Among 12 films that contain molybdenum, one with a surface energy of 2.90 J/m², to within 0.08 J/m², is sought. Each candidate is calculated in turn with PBE in Quantum ESPRESSO. The table lists the mean nearest-neighbour distance of each candidate from earlier calculations.

| candidate | crystal structure | film | mean nearest-neighbour distance (Å) |
|---|---|---|---|
| WMo(010) | Cmmm | 6.7 Å | 2.689 |
| Mo2C(001) | Pbcn | 7.8 Å | 2.071 |
| TiCu2Mo(100) | Pmn2_1 | 4.4 Å | 2.442 |
| NbW2Mo2(010) | Cm | 9.0 Å | 2.679 |
| MoN(10-10) | P6_3/mmc | 12.4 Å | 2.132 |
| SrMoO4(001) | I4_1/a | 6.1 Å | 1.904 |
| NbMoCN(11-20) | P6_3mc | 4.4 Å | 2.069 |
| MoP2(010) | Cmc2_1 | 22.5 Å | 2.280 |
| NbMo2(0001) | CdI2 type | 14.0 Å | 2.669 |
| Ti3MoN2(100) | Imm2 | 8.3 Å | 2.023 |
| W6Mo(11-20) | R-3 | 6.0 Å | 2.612 |
| WMo3(0001) | R-3m | 5.5 Å | 2.533 |

Earlier results for films that contain molybdenum show that those with a larger mean nearest-neighbour distance mostly have a higher surface energy. This trend guided the choice of candidates.

1. For SrMoO4(001), the first candidate, the surface energy comes out as 0.36 J/m².
2. The target lies above this value, so NbW2Mo2(010), at a larger mean nearest-neighbour distance of 2.679 Å, is calculated next: 2.91 J/m².

This crystal meets the target of 2.90 J/m², so the search stops here.